Finding the pressure that gives LiZn4Bi2P (P4/mmm) a chosen volume per atom

The goal here is to find the pressure at which LiZn4Bi2P (P4/mmm) has a volume per atom of 23.7 Å³, within 0.1 Å³. We answer this with PBEsol, using VASP. You may choose only among 0, 1.5, 3 and 4.5 GPa, since no other settings can be run.

We start at 0 GPa. This gives 26.5 Å³. To correct a value that is too high, we use the fact that pressure lowers the volume per atom. This leads to 3 GPa, and the run gives 24.5 Å³.

Following a straight line through the last two points, the target should lie near 4.2 GPa. So the next run is at 4.5 GPa, the closest setting, and gives 23.7 Å³. This meets the tolerance, and the search finishes.